## Search among crystals of space group Pmc2_1 for a given formation energy

The question is which of 10 crystals of space group Pmc2_1 reaches a formation energy of −0.503 eV/atom, with a tolerance of 0.060 eV/atom. Candidates are calculated individually with PBEsol in VASP. The following values of the mean nearest-neighbour distance come from earlier calculations on the candidates.

\begin{tabular}{lr}
\hline
candidate & mean nearest-neighbour distance (Å) \\
\hline
HgGeH2O4 & 1.41 \\
Pt2SiGe & 2.44 \\
TiPtGe2 & 2.55 \\
TaPt2Si3 & 2.45 \\
Zn2AgBiO4 & 2.05 \\
NbGaO4 & 1.83 \\
VWO5 & 1.78 \\
ZnAlNO & 1.87 \\
ZnCdSe2 & 2.49 \\
NbIr2MoSi2 & 2.44 \\
\hline
\end{tabular}

In earlier results for crystals of space group Pmc2_1, the mean nearest-neighbour distance and the formation energy mostly rise together: a larger mean nearest-neighbour distance comes with a higher formation energy. This is used to select candidates.

The first candidate is Pt2SiGe, with a formation energy of −0.608 eV/atom. Since the value is below the target, a crystal with a larger mean nearest-neighbour distance is chosen next. This is TiPtGe2 (2.55 Å), which gives −0.501 eV/atom. The result matches the target of −0.503 eV/atom within the tolerance, so this crystal is the one sought.